The task: find, among 12 crystals with the rock-salt structure, a crystal whose elastic constant C11 is 188.58 GPa within 10.00 GPa. We run SevenNet-l3i5 in SevenNet 0.13.0, one candidate at a time. Earlier calculations give the mean nearest-neighbour distance of each candidate. The table below lists them.

```
candidate  mean nearest-neighbour distance (Å)
GaN                                       2.14
TaC                                       2.24
PbSe                                      3.11
InSe                                      2.97
LuS                                       2.69
InN                                       2.36
PbTe                                      3.28
AlN                                       2.03
GdBi                                      3.20
AlP                                       2.51
ZnSe                                      2.69
GaP                                       2.55
```

In earlier results for crystals with the rock-salt structure, the elastic constant C11 was mostly lower where the mean nearest-neighbour distance was larger. This tells us which candidate to try next. The first candidate is InSe, and its elastic constant C11 comes out as 82.47 GPa. Too low, which points to a smaller mean nearest-neighbour distance. LuS, at 2.69 Å, gives 196.08 GPa. So this crystal is the one we were looking for.